Here the aim is to find, among 8 crystals that contain ruthenium, one with a Debye temperature of 371.24 K, within 9.00 K. The calculations use PET-MAD-S 1.6+D3(BJ) in UPET and cover one candidate at a time.

Earlier calculations give the mean nearest-neighbour distance for every candidate. They are listed below.

| candidate | structure | mean nearest-neighbour distance (Å) |
|---|---|---|
| RuP2 | Pnnm | 2.26 |
| RuAs2 | Pnnm | 2.44 |
| RuAsP | Pmn2_1 | 2.34 |
| TaRuBi | half-Heusler | 2.69 |
| TaRuP | half-Heusler | 2.52 |
| TaRuAs | half-Heusler | 2.56 |
| Ru2SiGe | P2_1 | 2.40 |
| RuSb2 | Pnnm | 2.64 |

The choice is guided by earlier results. For crystals that contain ruthenium, those with a larger mean nearest-neighbour distance mostly show a lower Debye temperature. The first calculation is for RuAsP. Its Debye temperature is 538.50 K. Since this is too high, TaRuAs is chosen next. Its mean nearest-neighbour distance, 2.56 Å, is larger. It gives 322.31 K. On a straight line through the last two points, the target lies at a mean nearest-neighbour distance of about 2.51 Å. TaRuP, with 2.52 Å, is nearest among those left. Its result is 362.95 K. The value is close enough to 371.24 K. This crystal is therefore the answer.